## Locating the biaxial strain in the (001) plane at which SnSiO4 (Cmmm) attains a given volume per atom

We sought the biaxial strain in the (001) plane at which the volume per atom of SnSiO4 (Cmmm) reaches 9.74 Å³ to within 0.01 Å³, using PET-MAD-S 1.6 calculations in UPET. Runs are available at -1.5, -1, -0.5 and 0 % and at no other settings.

We began at 0 %, which yielded 9.87 Å³.

The value obtained so far was too high. Since stretching a crystal usually gives it more volume, the next run used -1 %, which gave 9.74 Å³.

With this value inside the tolerance, the search was concluded.